**Searching among crystals of three elements for a given linear thermal expansion coefficient at 300 K**

Our task is to find, among 10 crystals of three elements, a crystal whose linear thermal expansion coefficient at 300 K equals 20.9 ×10⁻⁶/K within 0.6 ×10⁻⁶/K. Calculations with PET-OMAD-S in UPET 0.3.1 are carried out for one candidate at a time.

Earlier calculations provide the Debye temperature for every candidate. These values are collected below.

\begin{tabular}{lr}
\hline
candidate & elastic Debye temperature (K) \\
\hline
KNbS2 (P6\_3/mmc) & 382.5 \\
Y3InAg2 (P-3m1) & 217.1 \\
Rb3VO8 (I-42m) & 262.4 \\
Ca2TeSe (P4/mmm) & 280.8 \\
TaV2B6 (R-3m) & 850.8 \\
B3P2N (Imm2) & 1125.7 \\
TiTaCu2 (Pmmm) & 309.3 \\
Zr2VB6 (R-3m) & 918.2 \\
HfNb3B8 (P6/mmm) & 761.4 \\
MgTi3B8 (P6/mmm) & 1161.0 \\
\hline
\end{tabular}

Earlier results for crystals of three elements show that those with a higher Debye temperature mostly have a smaller linear thermal expansion coefficient at 300 K. This guides the choice of the next candidate. We begin with Rb3VO8, for which the calculation gives 35.4 ×10⁻⁶/K. As the result is too high, we proceed to TaV2B6, whose Debye temperature of 850.8 K is higher. The calculation gives 5.2 ×10⁻⁶/K. The value lies below the target, which points to a crystal with a lower Debye temperature. For Ca2TeSe, with 280.8 K, the result is 13.5 ×10⁻⁶/K. The closest result of the search was 13.5 ×10⁻⁶/K, obtained for Ca2TeSe. It does not complete the exercise, however. The rule applied throughout, combined with the results so far, confines the wanted Debye temperature to the interval from 262.4 K to 280.8 K, and no untried candidate has a value there. After three runs, the search is ended without a crystal being found.